There are 11 candidates, all of them crystals that contain fluorine. We want one with a band gap of 4.7 eV, accurate to 0.1 eV. The calculations use HSE06@PBE, run in GPAW. The geometries used here come from an earlier relaxation with r2SCAN+rVV10.

We already have the mean atomic mass for each crystal. It is shown in the table.

| candidate | structure | mean atomic mass (u) |
|---|---|---|
| GeF2 | P2_12_12_1 | 36.9 |
| Ca2GeSnF8 | P4mm | 35.3 |
| Ge2OF2 | C2/m | 39.9 |
| Ba2GeSnF8 | P4mm | 51.5 |
| SnPbF4 | C222_1 | 67.0 |
| Sr2GeSnF8 | P4mm | 43.2 |
| GeSnPb2F8 | P4mm | 63.1 |
| TlF | Pbcm | 111.7 |
| SnPbF4 | P4/nmm | 67.0 |
| Sn2OF2 | C2/m | 58.3 |
| Pb2OF2 | C2/m | 93.7 |

Among crystals that contain fluorine, a higher mean atomic mass mostly goes with a smaller band gap. This is known from earlier results. It helps us choose the next candidate.

1. A first calculation for Pb2OF2 yields a band gap of 3.7 eV.
2. We are below the target. We therefore move to a lower mean atomic mass. The candidate Ba2GeSnF8 has 51.5 u and gives 4.5 eV.
3. From the last two points, a straight line predicts a mean atomic mass of roughly 40.9 u. The nearest remaining crystal is Ge2OF2, with 39.9 u. It yields 4.1 eV.
4. For Ge2OF2, the value went the wrong way. So the mean atomic mass does not fully determine the outcome. The search goes on. We are below the target. We therefore move to a lower mean atomic mass. The candidate Ca2GeSnF8 has 35.3 u and gives 4.7 eV.

The tolerance is met. We have found the crystal after four runs.